Finding a suitable net spin moment per atom among crystals that contain tungsten

Using LDA in SIESTA, we calculate the net spin moment per atom of 11 crystals that contain tungsten one at a time until one reaches 0.481 μB, within 0.040 μB.

As a starting point, the following table gives the volume per atom of each candidate, taken from earlier calculations.

| candidate | structure | volume per atom (Å³) |
|---|---|---|
| FeCoNiW | Cmme | 11.2 |
| CoRu2W | P-6m2 | 13.1 |
| Fe3Co2Ni2W | Cmm2 | 10.7 |
| Fe7W | Im-3m | 11.1 |
| ReWSe2S2 | P-6m2 | 18.4 |
| CoPdPtW | Pmmm | 13.4 |
| VWMo2Te8 | P3m1 | 24.2 |
| MnW | Cmmm | 13.1 |
| VWO5 | Amm2 | 12.1 |
| CoW | CsCl type | 12.7 |
| FeCo2Ni2W3 | Cmm2 | 12.0 |

For crystals that contain tungsten, earlier results indicate that the net spin moment per atom is mostly smaller where the volume per atom is larger. This relation helps in choosing which candidate to try.

1. For CoRu2W, the first candidate, the calculated net spin moment per atom is 0.261 μB.
2. This is too low, so a crystal with a smaller volume per atom is chosen next: FeCoNiW, with a volume per atom of 11.2 Å³. It gives 0.458 μB.

That crystal meets the target within the tolerance, so the search concludes here, having taken two runs.